I wanted to find the strain along [010] under uniaxial stress at which the volume per atom of Pt2Se3S (P2/m) reaches 19.067 Å³, within 0.005 Å³, using PBE+D3(BJ) calculations in VASP 6.6.1. I can only run calculations at the following settings: -4.5, -3, -1.5 and 0 %.

I began with a run at 0 %, which gave 19.178 Å³.

The value so far is too high. Since stretching a crystal usually gives it more volume, I moved to -3 %, which gave 19.092 Å³.

The linear estimate from the two latest runs is -3.9 %. Taking the nearest setting, -4.5 %, I obtained 19.070 Å³.

The result lies within the tolerance of the target, so no further runs are needed.